# Searching crystals of space group Pm that contain nitrogen for a wanted effective hole mass

The task here is to pick out, from 9 crystals of space group Pm that contain nitrogen, one with an effective hole mass of 0.79 mₑ to within 0.08 mₑ. The effective hole mass is calculated one crystal after another, using PBEsol in SIESTA 5.4.2. Structures: relaxed earlier with PBE, then used as they were. We already have the minimum direct gap for all candidates from earlier calculations:

| candidate | minimum direct gap (eV) |
|---|---|
| Sc4Ga3BN8 | 2.303 |
| Al3In2As3N8 | 0.703 |
| V3Bi3N8 | 0.752 |
| Ga3In4BN8 | 0.354 |
| Al3Ga3In2N8 | 1.043 |
| YAlGa2N4 | 1.968 |
| Al3In2B3N8 | 0.924 |
| Y3Al3In2N8 | 1.351 |
| Sc3Al3In2N8 | 1.778 |

Past results on crystals of space group Pm that contain nitrogen point one way. A larger minimum direct gap usually comes with a larger effective hole mass, and that helps decide what to try. I started with Y3Al3In2N8, which gives an effective hole mass of 1.37 mₑ. Too high. Going to a smaller minimum direct gap, I picked Al3In2B3N8 (0.924 eV), which gives 0.73 mₑ. This crystal fits the target of 0.79 mₑ. The search ends here.